Here the task was to find, among 12 crystals that contain carbon, a crystal with a density of 8.166 g/cm³ (tolerance 0.300 g/cm³). We worked through them one by one with MACE-MPA-0 calculations in MACE 0.3.16.

We already had the mean atomic mass for each candidate, as the table below shows.

```json
[
  {"candidate": "Ta3NbC4", "structure": "C2/c", "mean atomic mass (u)": 85.5},
  {"candidate": "Zr4C3N", "structure": "Pm-3m", "mean atomic mass (u)": 51.9},
  {"candidate": "Ge3Pb4C", "structure": "Amm2", "mean atomic mass (u)": 132.3},
  {"candidate": "ZrHfCN", "structure": "Pmn2_1", "mean atomic mass (u)": 73.9},
  {"candidate": "HfTaMoC3", "structure": "P3m1", "mean atomic mass (u)": 81.9},
  {"candidate": "SrYIr4C4", "structure": "F222", "mean atomic mass (u)": 99.3},
  {"candidate": "Zr2HfMoC4", "structure": "Cm", "mean atomic mass (u)": 63.1},
  {"candidate": "Si6Ge3SnC4", "structure": "R3m", "mean atomic mass (u)": 39.5},
  {"candidate": "NbV5C3N3", "structure": "P3m1", "mean atomic mass (u)": 35.5},
  {"candidate": "Ta4C", "structure": "Pm-3m", "mean atomic mass (u)": 147.2},
  {"candidate": "TiSn2C3", "structure": "P3m1", "mean atomic mass (u)": 53.6},
  {"candidate": "HfTaAlC", "structure": "P-6m2", "mean atomic mass (u)": 99.6}
]
```

The choice was guided by earlier results for crystals that contain carbon, where those with a higher mean atomic mass mostly also had a higher density. Our first calculation was for HfTaMoC3 and gave a density of 12.021 g/cm³. With the result above the target, we chose Si6Ge3SnC4, which had a lower mean atomic mass at 39.5 u, and got 4.449 g/cm³. From the last two results, a straight line gave about 60.3 u as the mean atomic mass to aim for. Among the remaining crystals Zr2HfMoC4 was closest, at 63.1 u, and it gave 8.119 g/cm³. That result met the target, and we were done after three runs.